## Elastic constant C44 across crystals with the rock-salt structure

We look for a crystal among 8 crystals with the rock-salt structure with an elastic constant C44 of 79.17 GPa. A deviation of up to 2.00 GPa is accepted. Each candidate is calculated separately with VASP at the r2SCAN+D3(BJ) level.

Earlier calculations give the volume per atom of each candidate. The table below lists them.

```
candidate  volume per atom (Å³)
SrS                       27.19
SrSe                      30.37
SnSb                      28.31
SnAs                      23.26
SrTe                      37.06
MgO                        9.09
CaO                       13.72
SrO                       17.07
```

Earlier results for crystals with the rock-salt structure show a trend. Those with a larger volume per atom mostly have a lower elastic constant C44. We use this to guide the choice.

1. The search begins with SnSb, which gives 19.74 GPa.
2. Below target. The next choice is SrO, with a smaller volume per atom of 17.07 Å³. Its result is 55.35 GPa.
3. The last two results suggest, by a straight line, a volume per atom of about 9.55 Å³. Among those left, MgO is nearest with 9.09 Å³. It yields 161.32 GPa.
4. A straight line through the last two points hits the target near a volume per atom of 15.28 Å³. The best remaining match is CaO, at 13.72 Å³. Its result is 78.88 GPa.

This crystal matches the target within the tolerance. The search is done.